Among 8 point defects in crystals that contain germanium, the aim is to find one whose maximum gap near the Fermi level is 2.286 eV, within 0.070 eV. Each candidate is calculated in turn with PBE using GPAW. The candidates and their distance to the site's neighbours, as found in earlier calculations, are as follows.

\begin{tabular}{lrrr}
\hline
candidate & crystal structure & defect & mean distance to neighbours (Å) \\
\hline
GeSn2N4 & Pm & 12.5\% Al & 1.924 \\
InCuGeS4 & I-4 & Si-doped, cell of 35 atoms & 2.185 \\
ZnGeO3 & R-3 & Si-doped, cell of 40 atoms & 1.830 \\
ScGe2SbSe5 & – & Cd-doped, sheet, cell of 36 atoms & 2.892 \\
Si3Ge & P3m1 & As-doped, −1.5\% biaxial strain in the (0001) plane, cell of 36 atoms & 2.434 \\
Si9Ge & R3m & As-doped, cell of 30 atoms & 2.457 \\
SiGe & Pm & Ga-doped, cell of 24 atoms & 2.435 \\
KAgGeF6 & F-43m & In-doped, cell of 36 atoms & 2.096 \\
\hline
\end{tabular}

The choice is guided by a trend seen in earlier results for point defects in crystals that contain germanium: those with a larger distance to the site's neighbours mostly show a smaller maximum gap near the Fermi level.

The calculation for In-doped KAgGeF6, the first candidate, gives 2.096 eV. To bring the value up, a crystal with a smaller distance to the site's neighbours is chosen: GeSn2N4 with 12.5% Al, at 1.924 Å. It gives 0.797 eV. Contrary to the rule of thumb, GeSn2N4 with 12.5% Al took the value further from the target. The distance to the site's neighbours is evidently not the only factor, and the search goes on. Since the value is too low, the search turns to a smaller distance to the site's neighbours, choosing Si-doped ZnGeO3 (1.830 Å). It gives 2.271 eV. Si-doped ZnGeO3 meets the target with 2.271 eV. The search took three runs.